We look for a crystal with an elastic constant C13 of 223.1 GPa, allowing 7.0 GPa. There are 13 candidates, all crystals of space group P3m1 that contain nitrogen. The calculations use PBEsol in the unnamed plane-wave code, one candidate at a time.

We already have the formation energy of each candidate from earlier calculations. They are listed below.

| candidate | formation energy (eV/atom) |
|---|---|
| Ti3Al2RuN2 | -0.927 |
| AlIn5N6 | -0.181 |
| Ga2SbAsN2 | 0.203 |
| In3AsPN | 0.045 |
| HfNbW2N4 | -0.804 |
| ZrNb2CN2 | -1.187 |
| GaInN2 | -0.217 |
| ZrNb2WN4 | -1.148 |
| Al5InAsN5 | -0.882 |
| Ga2In4As3N3 | 0.048 |
| AlIn5As3N3 | 0.048 |
| ZrCuN2 | -0.644 |
| ZrNbCN | -1.161 |

We choose by formation energy. For crystals of space group P3m1 that contain nitrogen, a higher formation energy has mostly gone with a lower elastic constant C13.

We begin with HfNbW2N4 and get 214.4 GPa. This is too low, so we need a lower formation energy. Al5InAsN5 has -0.882 eV/atom. Its result is 111.3 GPa. The result for Al5InAsN5 moved away from the target. This goes against the rule of thumb. So the formation energy is not all that counts. The search goes on. Since the result lies below the target, the next candidate has a lower formation energy. It is ZrNb2CN2, at -1.187 eV/atom, and it gives 220.6 GPa. The result meets 223.1 GPa. This is the crystal we sought, found after three runs.